## Setting the minimum direct gap of W2TeSe3 (Imm2) by biaxial strain in the (010) plane

At which biaxial strain in the (010) plane does the minimum direct gap of W2TeSe3 (Imm2) reach 0.810 eV, within 0.009 eV? Calculations with PBE+D3(BJ) in VASP 6.6.1 are used to find out. The available settings are limited to -3.6, -2.4, -1.2 and 0 %.

Run one is at 0 % and comes out at 0.985 eV. Run one used an extreme setting, and its value was too high. That leaves settings on one side only, and -1.2 % comes next, giving 0.917 eV. The last two runs, joined by a straight line, suggest about -3.1 %. At -3.6 %, the nearest setting on offer, the result is 0.810 eV. That is within tolerance of the target, so the search stops here after three runs.